Finding the biaxial strain in the (0001) plane that gives CrAgSe2 (R3m) a set volume per atom

At which biaxial strain in the (0001) plane does the volume per atom of CrAgSe2 (R3m) come to 22.09 Å³, within 0.02 Å³? We find out with PBE+U in VASP. We can run the calculation only at -0.5, 0, +0.5 and +1 %.

The search starts at +1 %, with a result of 22.36 Å³. Our current result is too high. Because stretching a crystal usually gives it more volume, we choose +0.5 % next. That run gives 22.22 Å³. The linear estimate from the last two runs is about +0.04 %. The nearest setting we can use is 0 %. The result is 22.09 Å³. This meets the target of 22.09 Å³. The search ends.